For Al4InP5 (R3m), the strain along [0001] under uniaxial stress is varied until the mean nearest-neighbour distance reaches 2.3862 Å, within 0.0010 Å. Each value comes from GFN1-xTB in tblite 0.8.0. Settings available for runs: -3, -2, -1 and 0 %. Intermediate values are not covered.

A first run at 0 % yields 2.4141 Å. The current result is too high, and stretching a crystal usually moves its atoms apart. The search therefore moves to -1 % and obtains 2.4045 Å. The last two runs, joined by a straight line, point to about -2.9 %. The closest setting we can use is -3 %, giving 2.3867 Å. This matches the target of 2.3862 Å within tolerance. The search stops after three runs.